Using PBE+D3(BJ) in VASP 6.6.1, we will calculate the volume per atom of 13 crystals of space group Pmm2 one by one until we find one at 20.68 Å³, allowing a deviation of 0.90 Å³. We already know the mean atomic mass of all candidates. It is listed below.

```
candidate	mean atomic mass (u)
Hf2BrN2Cl	83.39
TiVW2S8	60.25
HfTiGe2O8	41.63
LaSbBr2N2	74.75
NaAlSeO	36.24
Ti2BrN2Cl	39.85
SrPbAsBr	112.41
WMo3S8	60.68
VBiAs2Br2	94.93
MgPbI2Br2	107.52
ZrTiBr2N2	54.49
ZnCdSn2O4	59.90
GaIn5Bi5As	146.97
```

Earlier results for crystals of space group Pmm2 show that those with a higher mean atomic mass mostly have a larger volume per atom. We can use this to guide the choice. As a first try, SrPbAsBr gives 42.25 Å³. The value lies above the target. A crystal with a lower mean atomic mass is therefore next: NaAlSeO, whose mean atomic mass is 36.24 u. It gives 19.12 Å³. A straight line through the last two results puts the target at a mean atomic mass of about 41.38 u. Among the crystals left, HfTiGe2O8 comes nearest (41.63 u), and it gives 11.18 Å³. Here HfTiGe2O8 breaks the rule of thumb, since its result lies further from the target. This shows that mean atomic mass is not everything, so we keep searching. Because the result is too low, we choose Hf2BrN2Cl, whose mean atomic mass of 83.39 u is higher. Its result is 20.06 Å³. This crystal matches the target, which ends the search after four runs.